Using PET-OMat-S in UPET 0.3.1, we calculated the density of one candidate at a time, looking among 13 crystals that contain antimony for a value of 4.734 g/cm³ within 0.200 g/cm³. For every candidate, the mean atomic mass had been known beforehand. The table below gave it.

| candidate | structure | mean atomic mass (u) |
|---|---|---|
| Ga4SbAs3 | P6_3mc | 78.18 |
| AlBSbAs | P3m1 | 58.62 |
| LaPdSb2 | P4/nmm | 122.21 |
| Ti6AlBSb | P-6 | 49.64 |
| Sr2Zr2Sb3Cl3 | Amm2 | 82.93 |
| ZnAlSbSe | R3m | 73.27 |
| AlB2Sb2P | I-4m2 | 53.85 |
| Mg6SbAs3 | R-3m | 49.24 |
| K2AgSbI6 | Fm-3m | 106.92 |
| MnPtSb | P4_2/mmc | 123.93 |
| Al4Sb3As | Pm-3m | 68.52 |
| InAg2BiSb2 | R3m | 130.51 |
| Ag12SnSb3 | Fmm2 | 111.15 |

Among crystals that contain antimony, earlier results showed that the density was mostly higher where the mean atomic mass was higher. The search followed this trend.

The search started with Mg6SbAs3. Its density was 3.237 g/cm³.

Since the value was below the target, the search moved to a higher mean atomic mass with Al4Sb3As, at 68.52 u, which gave 5.027 g/cm³.

Drawing a straight line through the last two results, we estimated that the target lay at a mean atomic mass of about 65.36 u. The closest remaining candidate was AlBSbAs (58.62 u), which gave 4.705 g/cm³.

This crystal met the target within the tolerance, and the search ended after three runs.